Tuning the ionisation energy of TiO2 (rutile) by thickness of a film with (100) faces

Goal: an ionisation energy of 7.67 eV for TiO2 (rutile), within 0.01 eV, set by thickness of a film with (100) faces. All runs are PBE calculations in VASP 6.6.1. The answer must come from runs at 7, 9.3, 11.6 and 13.9 Å, since these are the only settings that can be computed.

Starting at 11.6 Å gives 7.61 eV.

The result falls short of the target. A second run at 9.3 Å, to find the direction, gives 7.67 eV. The result lies within the tolerance, and no further runs are needed.